### Screening crystals that contain hafnium for a chosen maximum zone-centre phonon frequency without LO shift

I looked among 15 crystals that contain hafnium for a maximum zone-centre phonon frequency without LO shift of 697.0 cm⁻¹, within 20.0 cm⁻¹. The maximum zone-centre phonon frequency without LO shift was calculated for one candidate after another, with PET-OMat-S in UPET.

For each candidate, the volume per atom is already known from earlier calculations. I collect these values in the following table.

```
candidate	structure	volume per atom (Å³)
Hf4CN2	I4/mmm	13.609
HfCdBi2	R-3m	28.406
Hf5NbN6	P2/m	11.565
Zr3Hf3N4	Cm	14.276
ZrHf4C2N3	Imm2	12.120
HfCd2GeO6	R3	11.841
HfSnS4	P2_1/c	22.927
HfV2IrO8	C2/m	11.109
HfGe2Sn	R3m	29.565
HfW3C2N2	Pmm2	10.983
Cs2BaHfS4	P-3m1	31.165
HfAlPd6	P4/mmm	15.506
Hf3Mo2N5	R-3m	11.082
ZrHfInC	P-6m2	18.147
Hf3P2S3	P-62m	19.569
```

For crystals that contain hafnium, earlier results indicate that a larger volume per atom mostly goes with a smaller value of maximum zone-centre phonon frequency without LO shift, and I chose the candidates with this in mind.

I started with HfSnS4, which gives 374.4 cm⁻¹.

The result lies below the target, so the next candidate was Hf5NbN6, with a smaller volume per atom of 11.565 Å³. Its result is 528.2 cm⁻¹.

Since the result is too low, the next candidate has a smaller volume per atom. I chose Hf3Mo2N5 (11.082 Å³), which gives 578.4 cm⁻¹.

That is too low, so I turned next to a crystal with a smaller volume per atom: HfW3C2N2, whose volume per atom is 10.983 Å³. It gives 706.1 cm⁻¹.

So this is the crystal that the search was meant to find, reached after four runs.